### Locating a given ionisation energy among films with (001) faces

The question addressed was which of 14 films with (001) faces would have an ionisation energy of 8.192 eV with a tolerance of 0.200 eV. Calculations with PBEsol in VASP were performed on one candidate at a time.

For each candidate, the mean nearest-neighbour distance obtained in earlier calculations is listed in the table that follows.

```
candidate     crystal structure    film  mean nearest-neighbour distance (Å)
MnO2(001)                  Pnma   9.3 Å                                 1.85
RuSbTe(001)              P2_1/c   6.1 Å                                 2.53
CoSbS(001)                P2_13  11.5 Å                                 2.28
Sc2GaN3(001)             I4/mmm   6.6 Å                                 2.10
ZnWO4(001)                 P2/c   4.9 Å                                 1.81
CaO(001)              rock salt  11.9 Å                                 2.35
ZrTiO4(001)                C2/m  13.0 Å                                 1.90
TiGe2O6(001)                 C2  17.3 Å                                 1.75
MgSe(001)             rock salt  13.6 Å                                 2.68
Ba2SnO4(001)             I4/mmm   6.6 Å                                 2.29
Sb2O3(001)                 Pccn  10.8 Å                                 2.01
SnTe(001)             rock salt   6.3 Å                                 2.90
RbCl(001)             rock salt  16.3 Å                                 3.25
MgGeO3(001)                C2/m   6.2 Å                                 1.88
```

The choice of candidates was guided by earlier results for films with (001) faces, in which the ionisation energy was mostly lower where the mean nearest-neighbour distance was larger.

The search began with MgGeO3(001), which gave an ionisation energy of 7.014 eV. As the value fell short of the target, the next candidate was TiGe2O6(001), whose mean nearest-neighbour distance was smaller at 1.75 Å. The result was 8.219 eV. This crystal satisfied the requirement of 8.192 eV, and the search closed after two runs.